## Screening crystals that contain tellurium for a target density

The task is to find, among 11 crystals that contain tellurium, one whose density is 4.89 g/cm³ to within 0.09 g/cm³. Each candidate is calculated separately with PET-OMat-S in UPET.

The following table gives the known mean atomic mass for each candidate.

| candidate | mean atomic mass (u) |
|---|---|
| InTlTe2 (I4/mcm) | 143.6 |
| Zn6TeSe3S2 (C2) | 68.4 |
| Cd5TeSeS3 (R3m) | 86.5 |
| Pd6TeSe5 (R32) | 96.7 |
| GeSb2Te2S2 (I-4m2) | 90.8 |
| SnPb2Te2S (Cm) | 136.7 |
| NbTeO (Cmmm) | 78.8 |
| RuTeS (Cm) | 86.9 |
| CdSn3Te4 (Pm-3m) | 122.4 |
| AlSnTe2 (P4/mmm) | 100.2 |
| TeSeO2 (P4/mmm) | 59.6 |

For crystals that contain tellurium, earlier results show that mean atomic mass and density mostly rise together: a higher mean atomic mass usually means a higher density. The choice follows from this.

The first candidate is TeSeO2, with a density of 4.53 g/cm³. To bring the value up, we pick a crystal whose mean atomic mass is higher: NbTeO, at 78.8 u. The result is 6.82 g/cm³. The linear estimate from the last two results is a mean atomic mass of about 62.6 u. Of the crystals left, Zn6TeSe3S2, at 68.4 u, is nearest, and it gives 4.87 g/cm³. Its value matches the target of 4.89 g/cm³ within the tolerance, and the search stops after three runs.